# Controlling the mean nearest-neighbour distance of CaHfN2 (R-3m) through the share of Hf replaced by Zr

The question addressed here was at which share of Hf replaced by Zr the mean nearest-neighbour distance of CaHfN2 (R-3m) would equal 2.3000 Å to within 0.0006 Å. It was answered with HSE06 calculations in the unnamed plane-wave code. The grid of settings comprised 0, 33.3, 66.7 and 100 % only.

The first run, at 0 %, gave 2.2963 Å. Since the result from the extreme setting used first was too low, all remaining candidates lay on one side of it. The run with 66.7 % followed and yielded 2.3003 Å. The value was within the tolerance, and the search was complete after two runs.